## Finding a target minimum direct gap among crystals that contain strontium

We search 14 crystals that contain strontium for one whose minimum direct gap equals 3.1 eV within 0.2 eV. Each candidate requires a calculation with HSE06, carried out in VASP.

The mean nearest-neighbour distance of each candidate is known from earlier calculations and is listed in the following table.

| candidate | mean nearest-neighbour distance (Å) |
|---|---|
| NaSr2AuO4 (P4/mmm) | 2.19 |
| BaSrSnO4 (Cmc2_1) | 2.19 |
| SrMg2Sb2 (P-3m1) | 2.97 |
| SrZrO3 (R-3c) | 2.18 |
| SrZnAsF (P4/nmm) | 2.53 |
| SrCa2AsN (P4/mmm) | 2.61 |
| SrTiO3 (R-3c) | 2.10 |
| SrZrO3 (I4/mcm) | 2.19 |
| Sr2NbAlO6 (Fm-3m) | 2.09 |
| SrCa2PN (P4/mmm) | 2.59 |
| SrO (CsCl type) | 2.69 |
| Sr2AgAuO4 (C2/m) | 2.16 |
| Sr2AuAs (Heusler) | 3.31 |
| SrSiAs2 (I-42d) | 2.54 |

Among crystals that contain strontium, a larger mean nearest-neighbour distance has mostly been found together with a smaller minimum direct gap in earlier results. The search makes use of this. The search opens with SrCa2AsN. Its minimum direct gap is 1.0 eV. The value is below the target, which points to a smaller mean nearest-neighbour distance. Accordingly, Sr2AgAuO4 (mean nearest-neighbour distance 2.16 Å) is calculated and gives 3.1 eV. This crystal is therefore the one that was sought, and the search ends here.